For Sc3InN4 (Pmmm), the share of Sc replaced by Al giving a maximum zone-centre vibration frequency of 608.14 cm⁻¹, within 7.00 cm⁻¹, was sought. The runs used LDA in the unnamed code. Runs were available for 0, 33.3, 66.7 and 100 %, and only for these.

Starting at 100 %, the calculation returned 744.66 cm⁻¹. With the first run at the end of the range and its value too high, only one direction was left to search. The run at 66.7 % followed and returned 730.02 cm⁻¹. The last step went the right way but not far enough, so 33.3 %, further on, was run next. It gave 666.69 cm⁻¹. Taking a straight line through the previous two runs, the target lay at about 2 %. 0 % was the nearest setting available and gave 609.33 cm⁻¹. This was within the tolerance, and the search ended after four runs.